## Tuning the volume per atom of In2O3 (C2/m) by share of In replaced by Sc

Runs with PBEsol in the unnamed plane-wave code are used to find the share of In replaced by Sc at which In2O3 (C2/m) reaches a volume per atom of 12.26 Å³. A deviation of up to 0.07 Å³ is accepted. Runs are possible only at 0, 33.3, 66.7, 83.3 and 100 %.

The search begins with a run at 83.3 %, which gives 11.17 Å³. The value is too low. With one point the direction is unclear. At 33.3 %, the second run gives 11.82 Å³. That step helped, but not enough. We go on to 0 %. There the value is 12.25 Å³. The result lies within the tolerance. No further runs are needed.